Goal: find the thickness of a film with (10-10) faces at which the surface energy of Ta2C (CdI2 type) reaches 3.636 J/m², within 0.006 J/m². We run PBE calculations in GPAW. The only settings we can calculate are 5.4, 8.1, 10.8 and 13.5 Å.

We begin with 8.1 Å, which yields 3.605 J/m².

That is too low, and one run does not show which way to go. A second run at 13.5 Å gives 3.633 J/m².

That is within the tolerance. The search takes two runs in total.